# WTeSe (P-6m2): choice of biaxial strain in the (0001) plane for a target volume per atom

For WTeSe (P-6m2), the biaxial strain in the (0001) plane is varied until the volume per atom comes within 0.1 Å³ of 23.6 Å³. All runs use rev-vdW-DF2 in VASP 6.6.1. Runs are available only at 0, +1, +2 and +3 %.

First run: 22.9 Å³ at 0 %.
So far the result is too low. Since stretching a crystal usually gives it more volume, the search moves to +1 %. The value there is 23.3 Å³.
The next setting comes from a straight line through the last two runs, which gives about +1.7 %. The nearest available choice is +2 %. The run there gives 23.6 Å³.
That is within the allowed distance from 23.6 Å³. The search is complete.